Calculations with PBE, run in VASP, are used here to find the thickness of a film with (10-10) faces that brings the electron affinity of CdS (wurtzite) to 3.8 eV within 0.1 eV. Runs are possible at 3.6, 7.3, 10.9 and 14.6 Å, and at no other settings.

A first calculation is made at 7.3 Å. It returns 4.3 eV. This lies above the target. A second run at 10.9 Å is needed to find the direction, and it gives 4.5 eV.

That move led away from the target. Turning around, a run at 3.6 Å yields 3.8 eV. With that, the target of 3.8 eV is met within the tolerance after three runs.

The table below lists every run described above, in the order in which it was made.

| thickness (Å) | electron affinity (eV) |
|---|---|
| 7.3 | 4.3 |
| 10.9 | 4.5 |
| 3.6 | 3.8 |